For Li4CoCuO4 (P2/m), which biaxial strain in the (001) plane brings the volume per atom to 9.747 Å³, within 0.010 Å³? We calculate it with MACE-MPA-0, using MACE. The settings we can actually compute are -1, -0.5, 0, +0.5 and +1 %, and no others.

The first calculation is at +1 %, and it gives 9.879 Å³. So far the result is too high. The physics helps here: stretching a crystal usually gives it more volume. Following that, we run +0.5 % and obtain 9.809 Å³. A linear estimate through the last two runs points to about +0.06 %. We run the nearest setting, 0 %, and obtain 9.745 Å³. That is inside the tolerance. No further runs are needed.